At which strain along [001] under uniaxial stress does the density of Sr3Zr2HfO9 (P4/mmm) come to 5.936 g/cm³, within 0.005 g/cm³? This is answered with PET-OMat-S in UPET. The available runs are limited to -1, 0, +1 and +2 %.

The first setting is 0 %. It gives 5.896 g/cm³.

The result so far is too low. Since stretching a crystal usually lowers its density, the next setting is -1 %. It gives 5.933 g/cm³.

With this, the target is reached. Two runs were needed in total.